Which of 11 magnesium-doped crystals has a change in volume per atom of 0.71 %, within 0.05 %? To find out, the change in volume per atom was calculated for one candidate after another with GFN1-xTB in tblite.

Earlier calculations give the distance to the site's neighbours for every candidate, as shown in the following table.

<table>
<tr><th>candidate</th><th>crystal structure</th><th>defect</th><th>mean distance to neighbours (Å)</th></tr>
<tr><td>Al2GaAsP2</td><td>Imm2</td><td>Mg-doped, cell of 30 atoms</td><td>2.5077</td></tr>
<tr><td>Rh</td><td>fcc</td><td>Mg-doped, cell of 27 atoms</td><td>2.7090</td></tr>
<tr><td>Al4Ga2As3P3</td><td>P3m1</td><td>Mg-doped, cell of 48 atoms</td><td>2.4960</td></tr>
<tr><td>Al2GaIn2P5</td><td>Cm</td><td>Mg-doped, cell of 30 atoms</td><td>2.4962</td></tr>
<tr><td>AlGa2As2P</td><td>Pm</td><td>Mg-doped, cell of 24 atoms</td><td>2.5017</td></tr>
<tr><td>Al4AsP3</td><td>Amm2</td><td>Mg-doped, −1.2% biaxial strain in the (001) plane, cell of 32 atoms</td><td>2.4886</td></tr>
<tr><td>Al3GaAsP3</td><td>Cm</td><td>Mg-doped, −1% biaxial strain in the (001) plane, cell of 32 atoms</td><td>2.4842</td></tr>
<tr><td>Al7As5P2</td><td>R3m</td><td>Mg-doped, cell of 42 atoms</td><td>2.5038</td></tr>
<tr><td>TiC</td><td>rock salt</td><td>Mg-doped, cell of 54 atoms</td><td>2.2094</td></tr>
<tr><td>Si4Ge3C</td><td>P-43m</td><td>Mg-doped, cell of 32 atoms</td><td>2.1961</td></tr>
<tr><td>Si5Sn</td><td>P3m1</td><td>Mg-doped, cell of 24 atoms</td><td>2.6170</td></tr>
</table>

In earlier results for magnesium-doped crystals, the distance to the site's neighbours and the change in volume per atom mostly rise together, with a larger distance to the site's neighbours going with a larger change in volume per atom, and this guided the choice. I began with Mg-doped Si4Ge3C, which gives 0.29 %. Since the result is too low, I moved to Mg-doped TiC, whose distance to the site's neighbours is larger at 2.2094 Å, and this gives −0.78 %. Mg-doped TiC gives a result further from the target, which goes against the rule of thumb and shows that the distance to the site's neighbours is not all that counts. The search continues below. Since the result is too low, I moved to Mg-doped Si5Sn, whose distance to the site's neighbours is larger at 2.6170 Å, and this gives 0.71 %. This lies close enough to the target of 0.71 %, so the search ended with this crystal after three runs.